**Target strain normal to the plane of NdTaO4 (P2/c): scan over biaxial strain in the (010) plane**

At which biaxial strain in the (010) plane does the strain normal to the plane of NdTaO4 (P2/c) come to 2.15 %, within 0.20 %? Runs with PET-OMat-S in UPET were made to find out. No runs were possible between or beyond the listed settings, which were -2, -1, +1 and +2 %.

The first run, at +2 %, gave −1.99 %.

The result up to this point was too low, and a crystal that is stretched in a plane usually gets thinner across it. The search therefore went on with +1 %, which gave −1.01 %.

A straight line through the last two runs reached the target at about −2.2 %. The nearest setting available, −2 %, gave 2.06 %.

That met the target of 2.15 % within the tolerance, so the search stopped.